We look among 13 crystals of two elements for one whose mean nearest-neighbour distance equals 2.68 Å to within 0.04 Å. Each candidate in turn receives an rMS-RPBEl calculation in VASP 6.6.1. For every candidate the mean atomic mass is already known. The table gives it.

| candidate | mean atomic mass (u) |
|---|---|
| AlN (wurtzite) | 20 |
| PdSi (Pnma) | 67 |
| Ti2C (Fd-3m) | 36 |
| HgO (rock salt) | 108 |
| FeN (I4/mmm) | 35 |
| PtGe2 (fluorite) | 113 |
| CuAg2 (I4/mcm) | 93 |
| GeSn3 (I-42d) | 107 |
| SiO2 (P4_12_12) | 20 |
| Cu2O (antifluorite) | 48 |
| Zr2C (Fd-3m) | 65 |
| TaPt (P4/mmm) | 188 |
| Sn3Sb (I-42d) | 119 |

Earlier calculations on crystals of two elements reveal a trend: the crystals with a higher mean atomic mass mostly show a larger mean nearest-neighbour distance as well. The search follows this trend. For HgO, our first candidate, the calculation yields 2.46 Å. We are below the target and move to Sn3Sb, whose mean atomic mass of 119 u is higher. This gives 3.05 Å. A linear estimate from the last two results places the target near a mean atomic mass of 112 u. We take PtGe2, the closest of those left at 113 u, and obtain 2.60 Å. This search does not reach its target of 2.68 Å. After three runs, the results and the guiding rule confine the mean atomic mass of the wanted crystal to values between 113 u and 119 u, a range that no untried candidate occupies. The value nearest to it is 2.60 Å, obtained for PtGe2.